We search for the pressure that brings the minimum direct gap of Sn2TeS3 (C2) to 1.659 eV within 0.010 eV, using r2SCAN in GPAW. The setup permits calculations at 0, 0.5, 1 and 1.5 GPa and at no other settings.

The first run, at 0 GPa, gives 1.868 eV.

The search opens at the extreme end of the range, and the result there is too high. That leaves settings on one side only. We run 1 GPa next and obtain 1.660 eV. This is close enough to 1.659 eV to meet the tolerance, so no further runs follow.